For Rb2WCl6 (Fm-3m), we look for the pressure that brings the mean nearest-neighbour distance to 2.646 Å, allowing a tolerance of 0.002 Å. Each run is a calculation with PBE in VASP 6.6.1. The calculations are limited to a fixed set of settings, namely 0, 0.5, 1, 1.5 and 2 GPa, and no values in between are available.

The first run, at 0 GPa, gives 2.659 Å. The value so far is too high. Since pressure usually brings the atoms closer together, the next setting should lie on the side this indicates, and so we take 0.5 GPa, which gives 2.645 Å. That lies within the tolerance of the target, so the search ends here.